Among 11 crystals that contain tin, one is sought whose mean nearest-neighbour distance equals 2.32 Å within 0.03 Å. The candidates are calculated one after the other with r2SCAN+D3(BJ)-ATM in the unnamed code. The following table gives the mean atomic mass of all candidates, as known beforehand.

| candidate | structure | mean atomic mass (u) |
|---|---|---|
| K2La2Zr3SnO12 | I4mm | 47 |
| HfSiGeSnO8 | Imm2 | 44 |
| SnH9C3I | P2_1/m | 21 |
| TiSnO4 | I4_1md | 38 |
| SnO2 | P4_2/mnm | 50 |
| Cu2ZnSnS4 | I-42m | 55 |
| HfSn3S8 | P-3m1 | 66 |
| Cs4GeSnI11Cl | Cm | 120 |
| SnO2 | rutile | 50 |
| CdSnAsP | R3m | 84 |
| HfSn2Se3S3 | P3m1 | 83 |

Earlier results for crystals that contain tin show that those with a higher mean atomic mass mostly have a larger mean nearest-neighbour distance. This guides the choice of candidates.

The search begins with SnO2 (P4_2/mnm). Its mean nearest-neighbour distance is calculated to be 2.05 Å. The value is too low. Taking HfSn3S8 next, whose mean atomic mass is 66 u and thus higher, gives 2.56 Å. A straight line through the last two results puts the target at a mean atomic mass of about 58 u. Of the crystals left, Cu2ZnSnS4 comes nearest, with 55 u. It gives 2.31 Å. This lies within the tolerance, and the crystal is accordingly the one sought.